# Screening crystals that contain selenium for a given band gap

This entry searches 9 crystals that contain selenium for one with a band gap of 1.625 eV, within 0.090 eV. Candidates are calculated one by one with SCAN in VASP. The mean atomic mass of each candidate is already known:

```
candidate   structure  mean atomic mass (u)
MgSe        rock salt                    52
Mg2TeSe         P-4m2                    64
La2HSe2F        P-6m2                    76
BaNa2SiSe4      I-42m                    66
CaSeO4         I4_1/a                    31
ZrSeS            Imma                    67
Hg4Se3S          P3m1                   134
MgCd2Se3         Imm2                    81
Cd4SeS3          P3m1                    78
```

For crystals that contain selenium, earlier results indicate that the band gap is mostly smaller where the mean atomic mass is higher. The search uses this to decide which candidate to try. La2HSe2F is calculated first. It gives 2.257 eV. This is too high. The next candidate is MgCd2Se3, whose mean atomic mass is higher, at 81 u. It gives 1.634 eV. This crystal meets the target. Done.